### Biaxial strain in the (0001) plane as a control parameter for the volume per atom of Ti2Ta3WN6 (P3)

For Ti2Ta3WN6 (P3), the biaxial strain in the (0001) plane is sought at which the volume per atom comes to 10.974 Å³, with a tolerance of 0.020 Å³. The runs are CHGNet 0.3.0 calculations performed in the chgnet package. The available runs are restricted to -1.2, 0, +1.2 and +2.4 %, and no intermediate settings can be computed.

At 0 %, the first calculation yields 11.124 Å³. The current value is too high. It is known that stretching a crystal usually gives it more volume. The search therefore moves to -1.2 %, which yields 10.987 Å³. The result is within the tolerance, so the search is complete after two runs.